At what pressure does the mean nearest-neighbour distance of BaCa2Ti3O9 (Cmmm) come to 2.095 Å, within a tolerance of 0.001 Å? Calculations with MACE-MPA-0 in MACE 0.3.16 are used to find out. Calculations for this entry are available only at 0, 1.5, 3, 4.5 and 6 GPa.

The opening run is made at 0 GPa and comes out at 2.106 Å. So far the result is too high. It is known that pressure usually brings the atoms closer together, so 1.5 GPa is the natural next step, and it gives 2.100 Å.

Taking a straight line through the previous two runs, the target falls at about 2.8 GPa, and the closest setting that can be used, 3 GPa, produces 2.095 Å. The result lies within the allowed deviation from the target, so the search ends after three runs.